Finding a target minimum direct gap among crystals that contain antimony

We search 9 crystals that contain antimony for one whose minimum direct gap equals 0.602 eV within 0.100 eV. Each candidate in turn gets a calculation with HSEsol in VASP. A relaxation with r2SCAN precedes these calculations and supplies the structures.

For every candidate, we already know the mean atomic mass, listed here:

| candidate | structure | mean atomic mass (u) |
|---|---|---|
| ScSbO4 | Cmmm | 38 |
| GaIn2SbP2 | Imm2 | 81 |
| Ga2InSb2As | I-4m2 | 95 |
| Al4InSb4P | I-4 | 74 |
| FeSb2S4 | Pnma | 61 |
| AlGa2SbAs2 | P3m1 | 73 |
| GaIn2Sb3 | Imm2 | 111 |
| Al8SbAs7 | Pm | 54 |
| MgSb2O6 | P4_2/mnm | 40 |

Among crystals that contain antimony, a higher mean atomic mass mostly goes with a smaller minimum direct gap, as earlier results show. The search uses this to choose its candidates. The search starts with ScSbO4, whose minimum direct gap comes out as 3.268 eV. The result lies above the target. We therefore turn to Ga2InSb2As, whose mean atomic mass of 95 u is higher, and obtain 0.387 eV. Too low, so we pick a crystal with a lower mean atomic mass, namely GaIn2SbP2 at 81 u. It yields 0.963 eV. The search ends here without a match. The results so far, together with the rule that guides the search, place the wanted crystal at a mean atomic mass between 81 u and 95 u, but none of the untried candidates falls in that range. The closest result is that of Ga2InSb2As, at 0.387 eV.